**Tuning the band gap of SrBiIO2 (Cmcm) by biaxial strain in the (010) plane**

For SrBiIO2 (Cmcm), we look for the biaxial strain in the (010) plane that gives a band gap of 2.772 eV, accepting a deviation of 0.005 eV. The runs are done with SIESTA at the PBEsol level. The runs can only be carried out at the following settings: -1, -0.5, 0, +0.5 and +1 %.

At 0 %, the first calculation gives 2.724 eV. The value is below the target. A single run does not show the direction, so we try -0.5 % next and obtain 2.748 eV. The last two runs, joined by a straight line, point to roughly -1.00 %. At -1 %, the nearest setting available, the result is 2.772 eV. This lies within the tolerance around the target of 2.772 eV, so the search ends after three runs.